Which of the 15 crystals that contain nitrogen has a band gap of 3.40 eV? A result within 0.20 eV is accepted, and the band gap is obtained for each candidate separately from PBEsol calculations in VASP. The volume per atom of each candidate is known from earlier calculations and is listed in the table below.

| candidate | structure | volume per atom (Å³) |
|---|---|---|
| Ga3InN | Pm-3m | 16.73 |
| Ga2InN3 | Cmc2_1 | 12.58 |
| Y2AlN3 | Cmc2_1 | 14.57 |
| Ga3InN4 | Cm | 12.32 |
| ScAl7N8 | Cm | 10.89 |
| Ta2N | P3m1 | 13.20 |
| Nb2BiN | R-3m | 16.50 |
| Si2N2O | Cmc2_1 | 12.00 |
| Si3N4 | Fd-3m | 8.30 |
| Al3InN4 | P1 | 11.56 |
| ScGa7N8 | Cm | 11.72 |
| Ga3AlN4 | Cm | 11.12 |
| ScAl7N8 | P3m1 | 10.88 |
| ZrN | rock salt | 11.81 |
| Al3InN4 | Pm | 11.61 |

The selection is guided by earlier results for crystals that contain nitrogen, in which a larger volume per atom mostly accompanies a smaller band gap.

Ta2N is calculated first. The result is 0.00 eV.

Since the result falls short of the target, the next candidate should have a smaller volume per atom. Si3N4 is chosen (8.30 Å³), and 3.28 eV is obtained.

The search is concluded here, as this crystal gives the required value.